## Strain along [100] under uniaxial stress needed for a given density in WMo3Te6S2 (Imm2)

For WMo3Te6S2 (Imm2), the aim is to locate the strain along [100] under uniaxial stress at which the density equals 7.686 g/cm³ within 0.007 g/cm³. The runs below were done with rev-vdW-DF2 in VASP. For this question the available runs cover -2.25, -1.5, -0.75 and 0 % only.

The opening run is made at 0 % and comes out at 7.631 g/cm³. The value so far is too low, and since stretching a crystal usually lowers its density, the next setting to try is -1.5 %, which gives 7.699 g/cm³. The results at -1.5 % and 0 % enclose the target. The run at -0.75 %, which lies between them, comes out at 7.664 g/cm³. The search ends without a setting inside the tolerance. The target of 7.686 g/cm³ lies between the results for -1.5 % and -0.75 %, which are neighbours among the available settings, but both miss it. The closest is -1.5 %, with 7.699 g/cm³. Interpolating linearly between them places the target at roughly -1.22 %.